### Worked example: the strain along [010] under uniaxial stress at which Nb2O5 (P2/m) reaches a given band gap

For Nb2O5 (P2/m) we seek the strain along [010] under uniaxial stress that brings its band gap to 2.21 eV, allowing a tolerance of 0.02 eV. The calculations are run with r2SCAN in VASP. It should be borne in mind that the computations are limited to -3, -2, -1 and 0 %.

A first calculation at -3 % yields 2.34 eV. The opening run, at an extreme setting, gave too high a value. That leaves settings on a single side. Next is -1 %, with a result of 2.18 eV. With the target bracketed by -3 % and -1 %, the next trial is at -2 %, which returns 2.27 eV. No available setting meets the tolerance. The target, 2.21 eV, falls between the results at the neighbouring settings -2 % and -1 %, and the nearer of them is -1 %, giving 2.18 eV. Interpolating linearly between the two, we would reach the target at roughly -1.3 %.